We search 8 crystals of space group Pa-3 for a density of 7.74 g/cm³ within 0.30 g/cm³, computing one candidate at a time with LDA in VASP.

The table gives the mean atomic mass, already known, for every candidate.

```
candidate  mean atomic mass (u)
PtSb2                     146.2
RuS2                       55.1
SnO2                       50.2
MgO2                       18.8
PtAs2                     115.0
ZrP2O7                     26.5
PdSb2                     116.6
FeS2                       40.0
```

The choice follows a trend from earlier results for crystals of space group Pa-3. Where the mean atomic mass is higher, the density is mostly higher as well.

1. The search begins with PtSb2. The calculation yields a density of 10.96 g/cm³.
2. To bring the value down, you take PtAs2, with a lower mean atomic mass (115.0 u), and obtain 10.87 g/cm³.
3. Too high, so you choose SnO2, whose mean atomic mass is lower at 50.2 u. The calculation gives 7.67 g/cm³.

The value is close enough to 7.74 g/cm³, so this crystal is the answer.